The question is at which isotropic strain the energy above the undeformed crystal of Zr (hcp) reaches 155 meV/atom, within 8 meV/atom. Calculations with r2SCAN in the unnamed plane-wave code answer it. Runs could be performed at +0.89, +1.25, +4.03 and +5.33 % and at no other settings.

The initial run at +1.25 % yields 10 meV/atom. The value so far is too low. Since the energy rises as the crystal is deformed further, the next setting is +4.03 %, which gives 93 meV/atom. The target lies further on, and the run at +5.33 % yields 159 meV/atom. The search thus ends after three runs, the target of 155 meV/atom being met within the tolerance.